## Exercise: choosing among films with (11-20) faces by electron affinity

Problem: 14 films with (11-20) faces are candidates for an electron affinity of 4.516 eV, within 0.040 eV. We calculate them one by one with PBEsol in GPAW 26.7.0. The geometries come from an earlier relaxation with another method, r2SCAN.

Below, band gap for each candidate, taken from earlier calculations.

<table>
<tr><th>candidate</th><th>crystal structure</th><th>film</th><th>band gap (eV)</th></tr>
<tr><td>In2SbAs(11-20)</td><td>R3m</td><td>6.7 Å</td><td>0.344</td></tr>
<tr><td>AlP(11-20)</td><td>wurtzite</td><td>15.4 Å</td><td>1.844</td></tr>
<tr><td>GePb2C(11-20)</td><td>R3m</td><td>4.0 Å</td><td>0.470</td></tr>
<tr><td>Mg2TeSe(11-20)</td><td>–</td><td>8 Å, Te at the surface</td><td>2.656</td></tr>
<tr><td>AlSb(11-20)</td><td>wurtzite</td><td>6.5 Å</td><td>0.633</td></tr>
<tr><td>HgCdTe2(11-20)</td><td>R3m</td><td>9.4 Å</td><td>0.964</td></tr>
<tr><td>Mg4Se3S(11-20)</td><td>P-6m2</td><td>4.5 Å</td><td>2.639</td></tr>
<tr><td>NaInSe2(11-20)</td><td>R-3m</td><td>9.9 Å</td><td>0.901</td></tr>
<tr><td>GaBP2(11-20)</td><td>R3m</td><td>7.1 Å</td><td>0.811</td></tr>
<tr><td>Hg2TeS(11-20)</td><td>R3m</td><td>6.6 Å</td><td>0.807</td></tr>
<tr><td>Al2SbP(11-20)</td><td>R3m</td><td>12.4 Å</td><td>0.604</td></tr>
<tr><td>Pb2TeS(11-20)</td><td>R-3m</td><td>8.9 Å</td><td>1.109</td></tr>
<tr><td>GeSnSeS(11-20)</td><td>R3m</td><td>8.0 Å</td><td>0.894</td></tr>
<tr><td>ZnHgTeSe(11-20)</td><td>P3m1</td><td>12.9 Å</td><td>0.693</td></tr>
</table>

Earlier results for films with (11-20) faces show band gap and electron affinity mostly moving in opposite directions: a larger band gap, a smaller electron affinity. The next candidate is chosen accordingly.

We start with Mg4Se3S(11-20): 3.442 eV. The result is below the target, so we move to a smaller band gap and take ZnHgTeSe(11-20), at 0.693 eV. Result: 4.595 eV. Linear estimate from the last two results: a band gap of about 0.826 eV. The closest remaining candidate is GaBP2(11-20), at 0.811 eV. It gives 4.519 eV. This is the crystal sought, found after three runs.